Which of 9 crystals of space group R-3 reaches a band gap of 2.373 eV, to within 0.100 eV? Candidates are calculated in turn with LDA in GPAW 26.7.0. Geometries come from a separate, earlier relaxation with PBEsol.

Each candidate comes with a known mean atomic mass, listed here.

<table>
<tr><th>candidate</th><th>mean atomic mass (u)</th></tr>
<tr><td>TiZnO3</td><td>32.2</td></tr>
<tr><td>Co6Ir</td><td>78.0</td></tr>
<tr><td>CaZnC2O6</td><td>22.5</td></tr>
<tr><td>Sr2ScBiO6</td><td>52.5</td></tr>
<tr><td>CaCdC2O6</td><td>27.3</td></tr>
<tr><td>Ba2TaBiO6</td><td>76.1</td></tr>
<tr><td>ScAl3O6</td><td>22.2</td></tr>
<tr><td>NaTaO3</td><td>50.4</td></tr>
<tr><td>Sr2TaBiO6</td><td>66.1</td></tr>
</table>

The choice is guided by earlier results for crystals of space group R-3: in these, a higher mean atomic mass mostly comes with a smaller band gap. Calculation starts with Co6Ir, whose band gap comes out at 0.000 eV. The value is too low, which points to a lower mean atomic mass. The next candidate, NaTaO3 at 50.4 u, gives 4.591 eV. Following a straight line through the two latest results, the target lies at a mean atomic mass near 63.7 u, so Sr2TaBiO6 (66.1 u), the nearest remaining candidate, is tried and gives 2.284 eV. This is the crystal sought, and the search ends.